Number of layers needed for a given band gap in Ga2Te2ICl (P2/m)

Runs with PBE+D3(BJ) in GPAW are used to find the number of layers at which Ga2Te2ICl (P2/m) reaches a band gap of 1.69 eV. A deviation of up to 0.01 eV is accepted. We can run at 1, 2, 3 and 4 layers. No other settings are possible.

The first run, at 2 layers, gives 1.63 eV. The value is too low. With one point the direction is unclear. At 4 layers, the second run gives 1.50 eV. The result moved away from the target. Reversing the direction, we run at 1 layer and get 1.69 eV. This falls within the tolerance of the target value, 1.69 eV. The search ends after three runs.